A target longitudinal speed of sound among crystals of space group F-43m

Among 16 crystals of space group F-43m, the aim is to find a crystal with a longitudinal speed of sound of 3.1 km/s, within 0.2 km/s. Each candidate is calculated in turn, using PBE in VASP. Each candidate's volume per atom has been calculated before, and the table below summarizes these results.

\begin{tabular}{lr}
\hline
candidate & volume per atom (Å³) \\
\hline
MgGa4CdO8 & 11.4 \\
ZnIn4HgS8 & 23.2 \\
CsRbTiCl6 & 31.3 \\
KAgGeF6 & 17.5 \\
CsRbTeBr6 & 39.1 \\
Cd4SiSnO8 & 13.4 \\
Al5AuS8 & 18.7 \\
RbKHfCl6 & 30.5 \\
KAgSiF6 & 16.3 \\
CsRbInAgCl6 & 29.8 \\
CsLiWO4 & 22.4 \\
SiGeO4 & 19.2 \\
KAgSnF6 & 19.5 \\
AlNiWMo & 14.4 \\
MgZnGa4O8 & 10.8 \\
HfGeO4 & 26.1 \\
\hline
\end{tabular}

Among crystals of space group F-43m, earlier results show that those with a larger volume per atom mostly have a lower longitudinal speed of sound. This guides the choice of the next candidate.

1. The first calculation, for KAgSiF6, yields 4.0 km/s.
2. Since the result lies above the target, a crystal with a larger volume per atom is taken next: SiGeO4, at 19.2 Å³, which gives 8.7 km/s.
3. Against the rule of thumb, the result for SiGeO4 lies further from the target than before, so the volume per atom does not account for everything. The search proceeds. With the last result too high, CsRbTiCl6 is chosen next for its larger volume per atom of 31.3 Å³. Its calculation gives 2.4 km/s.
4. A linear estimate based on the last two results points to a volume per atom of about 30.0 Å³, so CsRbInAgCl6, whose volume per atom of 29.8 Å³ is nearest among those left, is calculated next. It gives 3.2 km/s.

Since the result lies within the tolerance around the target of 3.1 km/s, this crystal is the one sought, and the search is complete.